**Which value of the biaxial strain in the (001) plane gives Si2GeC (Cm) the wanted in-plane stress**

This section finds the biaxial strain in the (001) plane that gives Si2GeC (Cm) an in-plane stress of 3.07 GPa, within 0.30 GPa. All runs used PET-OMat-S as implemented in UPET. Only -1.5, -0.75, +0.75 and +1.5 % are available as settings for the runs.

A first calculation at +0.75 % yields 1.47 GPa. It is known that more stretching needs more tensile stress. The result so far was too low, so the next setting was +1.5 %. This gave 2.95 GPa. The search stops here, since the result matches 3.07 GPa within the tolerance.